Thickness of a film with (001) faces as a control on the electron affinity of MgC2 (I4/mmm)

This search targets an electron affinity of 4.3 eV, within 0.1 eV, for MgC2 (I4/mmm). The variable is the thickness of a film with (001) faces, and PBEsol calculations in GPAW 26.7.0 supply each value. All calculations start from structures that PBE had already relaxed. Runs are available at 5.6, 8.4, 11.3 and 14.1 Å and at no other settings.

The first run, at 14.1 Å, gives 4.5 eV. With the first run at the edge of the range and its value too high, every remaining candidate lies on one side. The search turns to 8.4 Å and obtains 4.1 eV. The results at 8.4 Å and 14.1 Å fall on either side of the target. A run at 11.3 Å, in between, gives 4.3 eV. The value now falls within the tolerance, which ends the search after three runs.